# Selection of a crystal with a target elastic constant C11 from crystals of two elements

The question addressed here is which of 10 crystals of two elements has an elastic constant C11 of 74 GPa, within 10 GPa. The elastic constant C11 is calculated with PBE+rVV10L in VASP, one candidate at a time.

The following table lists the mean nearest-neighbour distance of the candidates, taken from earlier calculations.

| candidate | mean nearest-neighbour distance (Å) |
|---|---|
| ScN (rock salt) | 2.25 |
| TaCu (P4/mmm) | 2.76 |
| CdSe (wurtzite) | 2.67 |
| InSb (zinc blende) | 2.86 |
| SnSb (rock salt) | 3.08 |
| TiN (rock salt) | 2.12 |
| MgI2 (CdI2 type) | 2.93 |
| CdS (wurtzite) | 2.55 |
| CdTe (wurtzite) | 2.84 |
| SnC (zinc blende) | 2.20 |

Among crystals of two elements, a larger mean nearest-neighbour distance has mostly gone with a lower elastic constant C11 in earlier results, and the search makes use of this.

For MgI2, the first candidate, the calculated elastic constant C11 is 45 GPa. As the value falls short of the target, the next candidate is chosen with a smaller mean nearest-neighbour distance. This is CdTe (2.84 Å), which yields 55 GPa. A straight line through the last two results puts the target at a mean nearest-neighbour distance of about 2.67 Å. CdSe comes nearest among those left, at 2.67 Å. It gives 67 GPa. This crystal is therefore the one sought, and the search ends.